This page records a search among 13 crystals that contain strontium for a refractive index of 1.79, with a tolerance of 0.02. Each candidate is calculated in turn with PBEsol in VASP 6.6.1.

The band gap of each candidate is already known from earlier calculations and is listed below.

```
candidate,band gap (eV)
SrMgO4 (P2_1/c),2.6
Sr2HfSnO6 (C2/m),4.1
SrS2 (I4/mcm),1.2
Ba2SrO3 (Cmcm),2.6
K2SrC2O6 (R-3m),3.9
SrClF (P4/nmm),5.7
SrSnO3 (R-3c),1.9
SrSO3 (P2_1/m),4.3
SrZrAl2O6 (I-42m),2.8
BaSrZnWO6 (F-43m),2.9
BaSrScSbO6 (R3),3.7
BaSrF4 (P4/nmm),6.7
SrMo2PbO8 (I-4),2.9
```

In earlier work on crystals that contain strontium, the refractive index has generally been lower where the band gap is larger, so we pick candidates with that in mind.

The first candidate is Ba2SrO3, and its refractive index comes out as 2.12. The result is too high. Choosing a larger band gap, we take Sr2HfSnO6, whose band gap is 4.1 eV, and get 2.07. Too high, then, so we look for a larger band gap and pick SrClF (5.7 eV). The result is 1.73. The result is too low. Choosing a smaller band gap, we take SrSO3, whose band gap is 4.3 eV, and get 1.79. With 1.79, SrSO3 meets the target of 1.79, after four runs in total.